In this example we search for a value of the pressure. At that value, the volume per atom of SiC2N4 (Pn-3m) should be 20.53 Å³, give or take 0.03 Å³. We use HSE06 in VASP 6.6.1 for every run. Only the following settings can be chosen for a run: 0, 1, 2, 3 and 4 GPa.

Let us start with 0 GPa. The result is 20.87 Å³. The current value is too high. Here the physics helps, since pressure lowers the volume per atom. The next setting is therefore 1 GPa. It gives 20.69 Å³. The last two runs define a straight line. That line hits the target near 1.9 GPa. We run at 2 GPa, the nearest setting, and obtain 20.52 Å³. This value lies within the tolerance. The search ends after three runs.